We search among 12 crystals that contain boron for one with a mean nearest-neighbour distance of 1.9790 Å. A difference of 0.0300 Å is allowed. Each candidate is calculated in turn with PBE+D3(BJ) in VASP. For each candidate we already know the mean atomic mass:

```
candidate	structure	mean atomic mass (u)
AlBP2	P-6m2	24.93
InB6N7	Fmm2	19.84
B2SbN3	P-6m2	30.90
B7SbN8	P-6m2	19.34
AlB5Sb6	P-6m2	67.63
In2B4Sb3P3	Amm2	60.92
B2SbAs3	P-3m1	61.36
AlB3P4	P-6m2	22.91
AlB5As6	Amm2	44.21
AlGa2B3P6	Amm2	32.06
ScB2Sb3	P-6m2	71.98
AlB2As3	P-3m1	45.56
```

Earlier results for crystals that contain boron show a pattern. Those with a higher mean atomic mass mostly have a larger mean nearest-neighbour distance. We use this to choose the next candidate. First we calculate InB6N7. Its mean nearest-neighbour distance is 1.4819 Å. Too low. We need a higher mean atomic mass, so we take In2B4Sb3P3 (60.92 u). It gives 2.1118 Å. Too high. We need a lower mean atomic mass, so we take AlB2As3 (45.56 u). It gives 2.0836 Å. The value is above the target. Next comes AlGa2B3P6, whose mean atomic mass is lower at 32.06 u. The result is 2.0858 Å. Against the rule of thumb, AlGa2B3P6 takes us away from the target. The mean atomic mass is not the only factor. The search continues. Since the result is too high, the next candidate has a lower mean atomic mass. We choose AlBP2 (24.93 u) and obtain 2.0963 Å. The rule of thumb did not work for AlBP2. Its result lies further from the target. The mean atomic mass is only part of the story. We go on. Since the value is above the target, AlB3P4 follows, its mean atomic mass of 22.91 u being lower. It returns 1.9815 Å. So this is the crystal we were looking for.